The task was to find, among 12 films with (110) faces, one whose ionisation energy was 7.88 eV within 0.20 eV. Candidates were calculated one at a time with r2SCAN in VASP 6.6.1.

Each candidate's band gap, taken from earlier calculations, is given in the table.

```
candidate      crystal structure    film  band gap (eV)
K2NaAlF6(110)              Fm-3m   5.7 Å           6.34
CdS(110)             zinc blende   8.2 Å           2.09
Li2S(110)           antifluorite  16.1 Å           4.02
CsNa2Bi(110)             Heusler  11.5 Å           0.44
CdSiBi2(110)               I-42d  11.5 Å           0.28
SrS(110)               rock salt  12.7 Å           2.56
KCl(110)               rock salt  13.3 Å           5.15
SnO2(110)                 rutile  10.1 Å           1.25
K2O(110)            antifluorite   4.5 Å           1.21
TiO2(110)               I4_1/amd   4.0 Å           2.25
TaNO(110)                 P2_1/c   3.5 Å           2.03
BP(110)              zinc blende  20.8 Å           0.61
```

For films with (110) faces, a larger band gap had mostly come with a higher ionisation energy in earlier results, so the search followed that trend.

1. We started with TiO2(110), which gave 6.29 eV.
2. Since the result was too low, we chose Li2S(110), with a larger band gap of 4.02 eV. It gave 5.69 eV.
3. The result for Li2S(110) moved away from the target, against the rule of thumb, so the band gap was not all that counted. The search went on. To bring the value up, we picked K2NaAlF6(110), with a larger band gap of 6.34 eV, and obtained 7.75 eV.

This was the crystal the search had been looking for, found after three runs.